Crystals of space group P4/mmm: selection by Young's modulus

For 10 crystals of space group P4/mmm, the question is which one reaches a Young's modulus of 93.1 GPa within 7.0 GPa. One candidate after another is calculated with rVV10, using the unnamed plane-wave code.

Earlier calculations give the volume per atom of each candidate, as listed below.

```
candidate  volume per atom (Å³)
Ba2TiSnO6                  13.9
Sr2TiSnO6                  13.1
Ba2TiRuO6                  13.2
Y2InCu                     24.5
CdGeS2                     21.0
CdPbS2                     24.4
CdSnS2                     23.2
TiInP2                     19.2
Cd2SeS                     22.6
YInP2                      23.0
```

For crystals of space group P4/mmm, earlier results indicate that the Young's modulus is mostly lower where the volume per atom is larger. This trend guides the choice.

First in line is TiInP2. Its calculated Young's modulus is 123.6 GPa. Because the last result is too high, CdGeS2 is chosen next for its larger volume per atom, 21.0 Å³. It yields 92.8 GPa. That crystal meets the target of 93.1 GPa, and the search stops here.